**ZrSiS (P4/nmm): the share of Zr replaced by Hf that gives a chosen volume per atom**

Goal: the share of Zr replaced by Hf at which the volume per atom of ZrSiS (P4/nmm) reaches 16.95 Å³, within 0.02 Å³. Calculations use PBE in the unnamed code. The available settings are 0, 25, 50, 75 and 100 %. No others can be run.

Starting point: 0 %. Result: 17.15 Å³. An extreme setting was used for the first run. The value it gave was too high. The search can only move one way from there. 50 % came next. It gave 16.96 Å³. The target was 16.95 Å³. This result is within the tolerance. No further runs are needed.